The task is to find, among 10 crystals that contain nitrogen, a crystal whose band gap is 7.51 eV, within 0.20 eV. Each candidate is calculated in turn with GLLB-SC as implemented in GPAW. The crystal structures had been relaxed with r2SCAN before these calculations. The mean atomic mass of each candidate is already known and is listed below.

| candidate | structure | mean atomic mass (u) |
|---|---|---|
| SiGe2Sn3N8 | Pm | 45.8 |
| AlBN2 | Pca2_1 | 16.5 |
| Hf5GeN8 | R-3m | 76.9 |
| Si5GeN8 | I-4 | 23.2 |
| ZnGeN2 | R-3m | 41.5 |
| Y2C3N6 | C2/m | 27.1 |
| Ga2InN3 | P6_3mc | 49.4 |
| Ba3Si6N2O12 | P-3 | 34.8 |
| Ga3InN4 | I-42m | 47.5 |
| AgCNO | R3m | 37.5 |

Earlier results for crystals that contain nitrogen show a tendency for the band gap to be smaller when the mean atomic mass is higher. This is used to guide the selection. The search begins with AgCNO. Its band gap is 3.88 eV. Since the result is too low, the next candidate should have a lower mean atomic mass. We choose AlBN2, with 16.5 u, and obtain 7.53 eV. This crystal is therefore the one that was sought, and the search ends after two runs.